# Determination of the share of Se replaced by Te at which Ga2Se3 (Cc) attains a given density

At what share of Se replaced by Te does the density of Ga2Se3 (Cc) come to 5.092 g/cm³? A result within 0.030 g/cm³ is accepted, and each run is made with PET-OMat-S+D3(BJ) in UPET. Only a limited set of settings is available for the calculations, namely 0, 33.3, 66.7, 83.3 and 100 %.

A starting value of 5.632 g/cm³ is obtained at 100 %. The first run is made at an extreme setting and yields a value that is too high. The remaining settings all lie on one side of it, so 83.3 % is chosen next. The result is 5.526 g/cm³. Drawing a straight line through the two most recent results places the target at about 15 %. The calculation is carried out at 0 %, the setting closest to this, giving 5.097 g/cm³. This is within the tolerance, and the search is ended.